I search 11 crystals that contain chlorine for an elastic constant C12 of 24.15 GPa, within 1.00 GPa, calculating each candidate in turn with PBE+D3(BJ) in SIESTA 5.4.2.

The table gives the formation energy of each candidate, taken from earlier calculations.

| candidate | formation energy (eV/atom) |
|---|---|
| Mg2BiCl (R3m) | -0.627 |
| LiAgCl2 (R-3m) | -1.317 |
| KSr2AsCl2 (P-6m2) | -1.931 |
| Ba2NaClO6 (Fm-3m) | -1.559 |
| Cs2CdCl2F2 (I4/mmm) | -2.270 |
| KPb2PCl2 (P-6m2) | -1.077 |
| Mg2AsCl (P3m1) | -1.139 |
| RbLaCl4 (R-3m) | -2.552 |
| Rb3BrCl2 (P-6m2) | -2.179 |
| KCl (rock salt) | -2.288 |
| Cs3BrCl2 (P-6m2) | -2.259 |

Among crystals that contain chlorine, a higher formation energy has mostly gone with a higher elastic constant C12 in earlier results, and this guides my choice. I start with LiAgCl2, which gives 26.93 GPa. Too high, so I move to a lower formation energy and pick Ba2NaClO6 (-1.559 eV/atom). The result is 60.29 GPa. The result for Ba2NaClO6 moved away from the target, against the rule of thumb, so the formation energy is not all that counts. I continue the search. Since the result exceeds the target, RbLaCl4 follows, with a lower formation energy of -2.552 eV/atom, and yields 24.38 GPa. This meets the target: RbLaCl4 has 24.38 GPa, found in three runs.